Finding a crystal with a given density among crystals of space group P4mm

Which of 12 crystals of space group P4mm has a density of 7.98 g/cm³, within 0.30 g/cm³? We calculate the density with LDA in SIESTA 5.4.2, one candidate at a time.

The table below lists the mean atomic mass of each candidate, which is already known.

```
candidate   mean atomic mass (u)
In2BiSb                      140
TiAlAg2                       73
Zr2Ti2CuAg                    75
VSiGe                         51
Li2Be2GeS                     23
CdCoIrSi                      98
SrPbO2                        82
TiWSi2Ge2                     72
Li2Be2CS                      13
Li2PbAsP                      65
Li2Be2SiS                     15
Ti2CuAg                       67
```

Earlier results tell us something useful here: among crystals of space group P4mm, the density is mostly higher when the mean atomic mass is higher. The choice of candidates follows this trend. Our first run is for Zr2Ti2CuAg, which gives 7.28 g/cm³. Since we are below the target, we move to a higher mean atomic mass and try SrPbO2, with a mean atomic mass of 82 u. This gives 8.12 g/cm³. We are within the tolerance now, so the search stops here with this crystal after two runs.